Control of the minimum direct gap of Si2GeN4 (Cc) by biaxial strain in the (001) plane

GFN1-xTB calculations with tblite 0.8.0 locate the biaxial strain in the (001) plane giving Si2GeN4 (Cc) a minimum direct gap of 3.825 eV (tolerance 0.010 eV). Calculations are available only at -3, -2, -1 and 0 %.

At 0 %, the result is 3.680 eV. The opening run at an extreme setting came out too low, which leaves settings on one side only. At -2 %, the value is 3.925 eV.

A linear estimate from the last two runs points to about -1.2 %. We run the nearest setting, -1 %, and obtain 3.828 eV. This satisfies the tolerance, and the search is complete after three runs.